The biaxial strain in the (0001) plane at which Ti2PBr (P-6m2) reaches a given mean nearest-neighbour distance

The runs below search for the biaxial strain in the (0001) plane that gives Ti2PBr (P-6m2) a mean nearest-neighbour distance of 2.536 Å, allowing 0.001 Å either way. They were done with PBE in VASP 6.6.1. The settings covered by the runs are -1, 0, +1 and +2 %. No other settings can be checked with this data.

A first run is made at 0 %. It gives 2.543 Å. Because stretching a crystal usually moves its atoms apart, a value that is too high tells us which side to search next. The next setting is -1 %, with a result of 2.536 Å. That lies close enough to the target of 2.536 Å, so no further runs are needed.